Using PBEsol in the unnamed plane-wave code, I searched for the biaxial strain in the (11-20) plane at which MgB2 (P6/mmm) has a Drude plasma energy of 7.130 eV, to within 0.010 eV. The available runs cover -2.4, -1.6, -0.8 and 0 % and nothing in between.

My first calculation is at -0.8 %. It gives 7.204 eV. Since the result is too high and one point gives no direction, I add a run at -2.4 %. It gives 7.348 eV. By a linear estimate from the last two runs, the target lies near +0.02 %. I run the closest available setting, 0 %, and get 7.127 eV. This result meets the target within the tolerance, and three runs were enough.